Calculations with PBEsol in the unnamed code were used to establish the biaxial strain in the (010) plane at which AlIn3AsP3 (Cm) attained a density of 4.40 g/cm³, with a tolerance of 0.01 g/cm³. The grid of settings comprised -1.2, 0, +1.2 and +2.4 % only.

The initial setting was 0 %, giving 4.54 g/cm³. Because stretching a crystal usually lowers its density, and the result up to that point was too high, +2.4 % was chosen next. It gave 4.40 g/cm³. With this result inside the tolerance, the search ended.